Here we search for the pressure at which the lattice parameter c of Ga2PN (R3m) equals 17.13 Å to within 0.02 Å, using PET-MAD-S 1.6 in UPET. The settings we can compute are limited to 0, 3, 6, 9 and 12 GPa.

Our first run is at 9 GPa and gives 17.20 Å.

With the value too high at this point, the physics helps: pressure usually shortens the lattice parameters. Following that, the next setting is 12 GPa, which gave 17.13 Å. This is close enough to the target of 17.13 Å, and the search ends after two runs.